Of 8 crystals that contain sulfur, the one whose minimum direct gap equals 1.459 eV to within 0.040 eV is to be identified. Calculations are done singly, with r2SCAN using VASP 6.6.1.

From previous calculations, the following values of the mean nearest-neighbour distance are known for the candidates.

| candidate | mean nearest-neighbour distance (Å) |
|---|---|
| Cd3Te2S (I-4m2) | 2.7098 |
| Al3CuAs2S2 (P-4m2) | 2.3573 |
| CaCdSn6S8 (P-42m) | 2.7144 |
| NaAu3S2 (C2/m) | 2.4124 |
| KIrS2 (P-3m1) | 2.5996 |
| Mg2Cd2Te3S (Pmm2) | 2.6507 |
| InAgS2 (P-4m2) | 2.5033 |
| Mg3Al2S6 (R3) | 2.2944 |

In earlier work on crystals that contain sulfur, crystals with a larger mean nearest-neighbour distance have mostly shown a smaller minimum direct gap. The next candidate is chosen with this in mind.

The search began with Al3CuAs2S2. Its minimum direct gap came out as 1.641 eV.

As the value is too high, the search moved to a larger mean nearest-neighbour distance, choosing NaAu3S2 (2.4124 Å). The calculation gave 1.507 eV.

The value lies above the target. The next calculation was for InAgS2, which has a larger mean nearest-neighbour distance (2.5033 Å), and the result was 0.639 eV.

After three runs, no crystal meeting the condition has been found. The results and the search rule together place the mean nearest-neighbour distance of the wanted crystal between 2.4124 Å and 2.5033 Å, a range that no remaining candidate occupies. Nearest to the target of 1.459 eV was NaAu3S2, with 1.507 eV.